From 11 crystals of space group P4mm that contain platinum, a crystal with a mean nearest-neighbour distance of 2.5198 Å, within 0.0100 Å, is to be found. Candidates are calculated singly with PBE in VASP.

The mean atomic mass, already known for each candidate, is listed below.

```
candidate   mean atomic mass (u)
CoNiPdPt                   104.8
Al3CuPtRh                   73.7
FeNi4Cu2Pt                  76.6
Au5Pt3                     196.3
Zn4PtTe4Se                 104.6
Fe4CoNi2Pt                  74.3
PtRuSiGe                    99.2
MnFeNi9Pt                   69.5
Zr2ZnPt                    110.7
Al3AgPtRh                   81.1
Al3Co3CuPt                  64.5
```

Earlier results for crystals of space group P4mm that contain platinum show that those with a higher mean atomic mass mostly have a larger mean nearest-neighbour distance. This is used to guide the choice of candidates.

The first candidate is Al3CuPtRh, with a mean nearest-neighbour distance of 2.6129 Å. Since the value is too high, Al3Co3CuPt is calculated next for its lower mean atomic mass of 64.5 u. The result is 2.4794 Å. The linear estimate based on the last two results is a mean atomic mass of 67.3 u. MnFeNi9Pt, with 69.5 u, is the closest candidate left, and 2.5132 Å is obtained. With three runs made in total, this crystal is identified as the one sought.